At which share of N replaced by O does the lattice parameter b of TaWN2 (Pmm2) reach 2.8851 Å, within 0.0020 Å? Calculations with PET-MAD-S 1.6 in UPET 0.3.1 answer this. Calculations are available only at the following settings: 0, 6.25, 12.5 and 25 %.

The first run, at 0 %, gives 2.9059 Å. Since the first run already sat at one end of the range of settings and its value was too high, the remaining candidates all lie on one side of it. Of these, 6.25 % comes next, and it gives 2.8913 Å. The change was in the right direction but not large enough. So we move further, to 25 %, which gives 2.8688 Å. From a straight line through the two most recent results, the target lies at about 11.4 %. So the next run is at 12.5 %, the nearest available setting. It gives 2.8847 Å. That is close enough to 2.8851 Å, and the search stops after four runs.